Using PBE in GPAW 26.7.0, we calculate the effective electron mass of 10 crystals that contain calcium one at a time until one comes to 0.252 mₑ, within 0.020 mₑ. We already have the band gap for each candidate from previous calculations:

```
candidate,band gap (eV)
Ca3MgS4 (Pm-3m),1.912
CaClF (P4/nmm),5.661
SrCaHfGeO6 (F-43m),4.181
SrCa2F6 (Immm),6.961
Ca2MgZn3O6 (R3),1.731
CaBr2 (rutile),4.441
BaSrCa4F12 (C2/m),6.838
Ca2LaTaO6 (I4/m),3.459
CaMg3S4 (Pm-3m),2.392
Ca2ZrSnO6 (P4/mmm),2.650
```

We choose with a rule drawn from earlier results for crystals that contain calcium: a larger band gap mostly means a larger effective electron mass.

1. We calculate SrCaHfGeO6 first and obtain 0.363 mₑ.
2. The result lies above the target. We therefore move to Ca2ZrSnO6, with a smaller band gap of 2.650 eV, and obtain 0.324 mₑ.
3. Too high. The next candidate, Ca2MgZn3O6, has a smaller band gap (1.731 eV) and gives 0.259 mₑ.

This is the crystal we were looking for, and the search ends here.